## Exercise: tuning the shear modulus of ZrB2 (P6/mmm) through the share of Zr replaced by Sc

Our target is a shear modulus of 240.29 GPa for ZrB2 (P6/mmm), with a tolerance of 2.00 GPa. The quantity to vary is the share of Zr replaced by Sc. Calculations are done with PBEsol in VASP 6.6.1. Only the settings 0, 33.3, 66.7 and 100 % are available for the calculations.

A first calculation at 33.3 % yields 233.39 GPa. The value falls short of the target. We do not yet know the direction of change, so a second run is made at 100 %. The result is 201.99 GPa. The direction was wrong. We switch to the other side and try 0 %. This gives 240.56 GPa. The value matches the target within the tolerance. The search is complete after three runs.